Finding the biaxial strain in the (0001) plane that gives Sc2AlInO6 (R3) a target volume per atom

For Sc2AlInO6 (R3), we search for the biaxial strain in the (0001) plane that gives a volume per atom of 11.63 Å³ within 0.03 Å³, using MACE-MPA-0 in MACE 0.3.16. Runs exist only at the following settings: -2, -1, 0, +1 and +2 %.

Starting at −2 %, the calculation gives 11.08 Å³. The current value is too low, and stretching a crystal usually gives it more volume. The search therefore continues with −1 %, where it finds 11.22 Å³. A straight line through the two latest runs hits the target at roughly +1.9 %. At +2 %, the nearest available setting, the result is 11.63 Å³. The result is close enough to the target, and no further run is needed.